### Screening crystals of space group P-3m1 for a target minimum direct gap

Among 11 crystals of space group P-3m1, we look for a minimum direct gap of 1.01 eV. Anything within 0.10 eV will do. The minimum direct gap comes from PBE calculations in the unnamed plane-wave code, done for one candidate after another. Before we start, here is the volume per atom of each candidate, taken from earlier calculations.

| candidate | volume per atom (Å³) |
|---|---|
| Mg2SnSe3 | 23.37 |
| V2Ag4O7 | 17.30 |
| Cs2LiPb3I9 | 51.98 |
| Ag3HBr2 | 19.67 |
| Sr3MgNb2O9 | 13.16 |
| Ba3Nb2ZnO9 | 14.06 |
| Cs2RbSn3I9 | 49.44 |
| Y2O3 | 13.76 |
| CdPb2Te2Se | 31.27 |
| BaSr2Sn3O9 | 14.09 |
| Cs2RbGe3I9 | 42.89 |

We can use a trend seen in crystals of space group P-3m1. Those with a larger volume per atom mostly have a smaller minimum direct gap.

Our first calculation is for Sr3MgNb2O9. It gives 3.02 eV.

Above the target, so the next candidate should have a larger volume per atom. CdPb2Te2Se, at 31.27 Å³, gives 0.71 eV.

Since the value is too low, a crystal with a smaller volume per atom is chosen next. This is Ag3HBr2, with 19.67 Å³, and it gives 0.65 eV.

Against expectation, Ag3HBr2 moved us away from the target. The volume per atom does not settle everything. We continue the search. To bring the value up, the next candidate has a smaller volume per atom: BaSr2Sn3O9 (14.09 Å³). The result is 1.05 eV.

We have found the crystal we were looking for. The search is over.